Crystals that contain molybdenum and the search for a wanted minimum direct gap

We look among 9 crystals that contain molybdenum for one whose minimum direct gap equals 0.951 eV to within 0.030 eV. Each candidate in turn receives a WC calculation in FLEUR MaX-R8.1. Before these calculations, we relax the crystal structures with PBE+D3(BJ).

The table below gives the known mean atomic mass of each candidate.

| candidate | mean atomic mass (u) |
|---|---|
| MoTeSe (R3m) | 100.84 |
| WMoSeS3 (P3m1) | 75.82 |
| MoS2 (P6_3/mmc) | 53.36 |
| MoSeS (R3m) | 68.99 |
| MoSe2 (P6_3/mmc) | 84.63 |
| MoS2 (R3m) | 53.36 |
| Mo2TeSe3 (P-3m1) | 92.74 |
| WMoTe4 (Cm) | 131.70 |
| MoTeSe (P6_3mc) | 100.84 |

The choice of the next candidate follows a trend seen in earlier results for crystals that contain molybdenum: a higher mean atomic mass mostly comes with a smaller minimum direct gap.

1. We take MoS2 (R3m) first and obtain a minimum direct gap of 1.784 eV.
2. Since the result exceeds the target, the next candidate has a higher mean atomic mass. We take MoTeSe (R3m) (100.84 u) and find 1.279 eV.
3. A linear estimate from the last two results places the target near a mean atomic mass of 131.68 u. We take WMoTe4, the closest of those left at 131.70 u, and obtain 0.942 eV.

This is the crystal the search looks for, and the search ends after three runs.